Goal: among 11 crystals of space group C2, find one whose band gap is 4.43 eV within 0.20 eV. Calculations use PBEsol in CP2K, one crystal at a time. The structures were relaxed beforehand with PBE. The table lists the known mean atomic mass of every candidate.

```
candidate    mean atomic mass (u)
YScN2                       40.47
YSc2Al2InN6                 35.97
ScTaGa2Si2                  70.25
In6SbAsP4                   84.12
In2AsP                      83.88
LaLuNb2O8                   52.31
ScInSi2O7                   29.81
SnSiO4                      35.13
MgHfTa2O8                   57.72
ScAlSi2O7                   21.83
ScGaSi2O7                   25.71
```

For crystals of space group C2, those with a higher mean atomic mass mostly have a smaller band gap. We use this to choose the next candidate.

The search begins with MgHfTa2O8. The result is 3.81 eV. Too low. Next is LaLuNb2O8, whose mean atomic mass is lower, at 52.31 u. The result is 3.59 eV. LaLuNb2O8 does not follow the rule of thumb and lands further off. The mean atomic mass is not the whole story. We go on. Since the result is too low, the next candidate has a lower mean atomic mass: YScN2, at 40.47 u, giving 0.00 eV. This breaks the rule of thumb: YScN2 lands further from the target. The mean atomic mass is only a rough guide. The search goes on. Since the result is too low, the next candidate has a lower mean atomic mass: ScGaSi2O7, at 25.71 u, giving 3.85 eV. A line through the last two points suggests a mean atomic mass of roughly 23.49 u. Among those left, ScAlSi2O7 is closest at 21.83 u and gives 4.47 eV. The result meets the target of 4.43 eV, so this is our crystal.